The task: find the share of Sn replaced by Hf at which SnO2 (rutile) has a band gap of 2.70 eV, within 0.20 eV. We use HSE06@PBE in GPAW for each run. The crystal structures were relaxed beforehand with a different method, PBEsol. Only a fixed set of settings can be run: 0, 25, 50, 75 and 100 %.

The first try is at 25 %, and it gives 3.49 eV. We are above the target, but one run gives no direction. The second run, at 50 %, gives 4.06 eV. The value moved away from the target. We turn around and try 0 %. It gives 2.72 eV. Good, that is within the tolerance. No more runs are needed.